Here the search runs over 10 crystals of space group Immm: the aim is a maximum zone-centre phonon frequency without LO shift of 545 cm⁻¹, within 20 cm⁻¹, and each candidate is calculated on its own with MACE-MPA-0 in MACE. Each candidate comes with a known mean atomic mass, listed here:

```
candidate,mean atomic mass (u)
Mn2Ru3,82.62
Zn2PbSe3,95.81
GePb2Se2S,112.84
In3Pd,112.72
Hf2SeN2,92.79
Co4Rh,67.73
Zr2Nb3CN4,52.92
SiSn3S8,53.39
Hf4TiC5,82.19
ZrV2N3,39.19
```

Among crystals of space group Immm, a higher mean atomic mass has usually gone together with a lower maximum zone-centre phonon frequency without LO shift. That pattern steers the search. First up is GePb2Se2S: its maximum zone-centre phonon frequency without LO shift comes out at 194 cm⁻¹. The last result is too low. Going to a lower mean atomic mass means Co4Rh, with 67.73 u, and its result is 217 cm⁻¹. To bring the value up, the next choice has a lower mean atomic mass: ZrV2N3, at 39.19 u, giving 546 cm⁻¹. This is the crystal being sought, so the search ends here.